Candidates: 10 crystals that contain sulfur. Target: a volume per atom of 17.059 Å³, within 0.600 Å³. Method MACE-MPA-0, code MACE, one candidate per run. Each candidate's mean atomic mass is available in advance, as listed here.

```
candidate           mean atomic mass (u)
Zn4TeSe2S (Pm)                        72
Pt4Se3S5 (Cm)                         98
LiSbS2 (I4_1/amd)                     48
SrSnS3 (P6_3mc)                       61
Pb5Te4S (I4/mmm)                     158
FeNi3S8 (R-3)                         41
ZnSn3S4 (P3m1)                        69
HfSn3Se2S6 (Cm)                       74
Mg3Zn2Be3S8 (C2/m)                    30
SnPb4S5 (Immm)                       111
```

The choice follows a trend seen in earlier results for crystals that contain sulfur: where the mean atomic mass is higher, the volume per atom is mostly larger. First calculated: LiSbS2, at 20.439 Å³. This is too high, so the next candidate has a lower mean atomic mass: Mg3Zn2Be3S8, with 30 u. It gives 17.435 Å³. This is the crystal sought, and the search ends.